I am searching for the biaxial strain in the (0001) plane that brings the mean nearest-neighbour distance of EuAgBi (P6_3/mmc) to 3.0425 Å, within 0.0040 Å. Each run is a PBEsol calculation in VASP. Runs are possible at 0, +1, +2 and +3 % and at no other setting.

First setting tried: 0 %. Result: 3.0088 Å.

So far the result is too low. I know that stretching a crystal usually moves its atoms apart, so the next setting to try was +1 %. It gave 3.0301 Å.

A straight line through the last two runs reaches the target at about +1.6 %. The nearest setting available is +2 %, which gives 3.0517 Å.

No setting hits the target. +1 % and +2 % are neighbours, and 3.0425 Å lies between their results, but neither is within tolerance. The closest is +2 % with 3.0517 Å. A straight line between the two reaches 3.0425 Å at about +1.6 %.